Search over 10 crystals that contain platinum for a maximum zone-centre phonon frequency without LO shift of 156.3 cm⁻¹, within 6.0 cm⁻¹. One EAM calculation per candidate, run in LAMMPS 22 Jul 2025.

Known mean nearest-neighbour distances of the candidates, from earlier calculations:

```
candidate     structure  mean nearest-neighbour distance (Å)
TaCuAgPt           Pmmm                               2.7279
AuPt7             Fm-3m                               2.7857
Fe6Co2Ni3Pt          Pm                               2.4957
Ag3Pt        Cu3Au type                               2.8243
Au8Pt            I4/mmm                               2.8490
Pt3W             I4/mmm                               2.8212
PdPt5             P-6m2                               2.7359
Fe6Co2NiPt3        Amm2                               2.5114
Co5Ni4Pt           P3m1                               2.4903
TiCu4Pt           F-43m                               2.5191
```

In earlier results for crystals that contain platinum, mean nearest-neighbour distance and maximum zone-centre phonon frequency without LO shift mostly move in opposite directions: a larger mean nearest-neighbour distance goes with a lower maximum zone-centre phonon frequency without LO shift. The next candidate is chosen on that basis.

The search starts at Fe6Co2Ni3Pt, which gives a maximum zone-centre phonon frequency without LO shift of 293.4 cm⁻¹. The result is too high. Moving to a larger mean nearest-neighbour distance, TaCuAgPt at 2.7279 Å gives 202.6 cm⁻¹. Linear estimate: target near mean nearest-neighbour distance 2.8463 Å. Au8Pt, at 2.8490 Å, is closest among those left and gives 114.2 cm⁻¹. A linear estimate puts the target at a mean nearest-neighbour distance of about 2.7913 Å. AuPt7 comes nearest with 2.7857 Å and yields 159.3 cm⁻¹. The search ends with AuPt7 at 159.3 cm⁻¹. Target 156.3 cm⁻¹, four runs in total.